Which of 12 crystals that contain indium has a band gap of 3.964 eV, within 0.100 eV? Candidates are calculated one at a time with PBEsol in GPAW with local orbitals. All calculations use structures relaxed earlier with HSE06. The following table gives the mean atomic mass of every candidate, known in advance.

```
candidate           mean atomic mass (u)
ScInAg2S4 (P222_1)                 62.97
ScInAg2S4 (I-4)                    62.97
InSbF6 (R-3)                       43.82
InAsF6 (R-3)                       37.97
InAgS2 (I-42d)                     71.70
ScInCu2S4 (P222_1)                 51.89
InPF6 (R-3)                        32.47
Li2ScInS4 (P222_1)                 37.74
ScInAu2S4 (P222_1)                 85.24
ZnIn2SnP4 (Pmm2)                   67.20
ZnIn2SnP4 (I-42m)                  67.20
ZnIn2SnP4 (Amm2)                   67.20
```

For crystals that contain indium, the band gap is mostly smaller where the mean atomic mass is higher, according to earlier results. The next candidate is chosen on this basis.

1. Run 1: InSbF6, giving 3.419 eV.
2. Next, with a lower mean atomic mass: InAsF6 (37.97 u), giving 3.940 eV.

This crystal is the match, found after two runs.